Here we search for the shear strain between [1-100] and [11-20] that gives Ru5Si4Ge (R-3m) a mean nearest-neighbour distance of 2.5032 Å, within 0.0004 Å, using PBEsol in Quantum ESPRESSO 7.5. Only the settings 0, +1.2, +2.4 and +3.6 % are available for runs.

A first run at 0 % gives 2.5042 Å. The first result, taken at an end of the range, was too high. That leaves settings on one side only, so we go on with +2.4 %, which yields 2.5016 Å.

A straight line through the last two runs reaches the target at about +0.9 %. The nearest available setting is +1.2 %, which gives 2.5032 Å. The result is within the tolerance, so no more runs are needed. The search took three runs.